Candidates for a given effective electron mass from crystals that contain arsenic

This search covers 12 crystals that contain arsenic. The target is an effective electron mass of 1.5 mₑ, within 0.1 mₑ. PBEsol calculations in SIESTA are run for one candidate at a time.

Earlier calculations give the band gap for every candidate. The following table lists them.

```
candidate             band gap (eV)
MgGeAs2 (Pna2_1)              0.648
MgGeAsP (I2_12_12_1)          1.064
ScAlAsP (Cc)                  1.217
AlGaIn3As2P3 (Cm)             0.674
Al2Ga3Sb3AsP (Cm)             0.376
Ba2AsCl (R-3m)                1.350
AlGa2As2P (Imm2)              1.279
ZnSnAsP (I2_12_12_1)          0.356
Al2GaSbAs2 (I-4m2)            0.898
Al3In2AsP4 (R3m)              1.295
Cs3As2Cl9 (P-3m1)             2.269
AlBSbAs (P3m1)                0.611
```

Within crystals that contain arsenic, the band gaps and effective electron masses from earlier results mostly rise together. A larger band gap thus points to a larger effective electron mass. This guides which candidate is tried next.

1. First, ScAlAsP is calculated. The result is 2.1 mₑ.
2. The value is above the target. The next candidate needs a smaller band gap. AlGaIn3As2P3 has 0.674 eV and gives 0.1 mₑ.
3. A straight line through the last two results puts the target at a band gap of about 1.054 eV. Of the crystals left, MgGeAsP comes nearest with 1.064 eV, and it gives 0.1 mₑ.

After three runs, the screening stops without a suitable crystal. The wanted band gap should lie between 1.064 eV and 1.217 eV, given the results and the rule that guided the search. No candidate left to try falls inside this window. The nearest value came from ScAlAsP, with 2.1 mₑ.